Identification of a crystal with a given mean nearest-neighbour distance among crystals of space group P6_3/mmc

Calculations with RPBE in VASP are used to find, among 12 crystals of space group P6_3/mmc, one with a mean nearest-neighbour distance of 1.5480 Å within 0.0400 Å. Each calculation treats a single candidate. Known values of the mean atomic mass for the candidates are as follows.

```
candidate  mean atomic mass (u)
C                          12.0
AlInO3                     38.0
Mn3Ir                      89.3
Si                         28.1
AlBiO3                     56.8
Ti2GeC                     45.1
Ag                        107.9
Al3Ir                      68.3
Pt2Si3                     94.9
YAl3                       42.5
FeSi                       42.0
YAlO3                      32.8
```

In earlier results for crystals of space group P6_3/mmc, the mean atomic mass and the mean nearest-neighbour distance mostly rise together, a higher mean atomic mass corresponding to a larger mean nearest-neighbour distance. This trend directs the search.

AlBiO3 is calculated first and gives 1.9944 Å. This is too high, so a crystal with a lower mean atomic mass is taken next: Si, with a mean atomic mass of 28.1 u. It gives 2.3751 Å. Against the expected tendency, Si lies further from the target than the previous candidate. The mean atomic mass is thus not the only factor, and the search goes on. Being above the target, the result points to a crystal with a lower mean atomic mass. For C, with 12.0 u, the calculation gives 1.5518 Å. The crystal sought has thereby been found, after three runs in total.